**On the biaxial strain in the (001) plane required for a given density in KNbO3 (cubic perovskite)**

This page records a search for the biaxial strain in the (001) plane that brings the density of KNbO3 (cubic perovskite) to 4.564 g/cm³ (tolerance 0.020 g/cm³), using PBEsol as implemented in VASP 6.6.1. Runs can be carried out at -2, -1, 0, +1 and +2 % and at no other settings.

At 0 %, the initial calculation yields 4.719 g/cm³. So far the value is too high. It is known that stretching a crystal usually lowers its density. The search therefore continues with +1 %, and the result is 4.642 g/cm³. A linear estimate from the last two results places the target near +2.0 %, so the next run is made at +2 %, yielding 4.567 g/cm³. This agrees with the target of 4.564 g/cm³ within the tolerance, and the search ends after three runs.

All of the runs discussed so far are collected in the table below, in chronological order.

<table>
<tr><th>strain (%)</th><th>density (g/cm³)</th></tr>
<tr><td>0</td><td>4.719</td></tr>
<tr><td>1</td><td>4.642</td></tr>
<tr><td>2</td><td>4.567</td></tr>
</table>